At which strain along [111] under uniaxial stress does the volume per atom of TaCu3Se4 (P-43m) come to 23.000 Å³, within 0.010 Å³? Calculations with r2SCAN, performed in the unnamed plane-wave code, are used to answer this. Calculations are available only at the following settings: 0, +0.8, +1.6 and +2.4 %.

An initial run is made at 0 % and gives 22.745 Å³.

The value so far is too low. Since stretching a crystal usually gives it more volume, the next run uses +1.6 %, which gives 22.915 Å³.

From a straight line through the previous two points, the target should be reached at roughly +2.40 %. The next run, at +2.4 %, gives 23.005 Å³.

This satisfies the tolerance, and the search is concluded.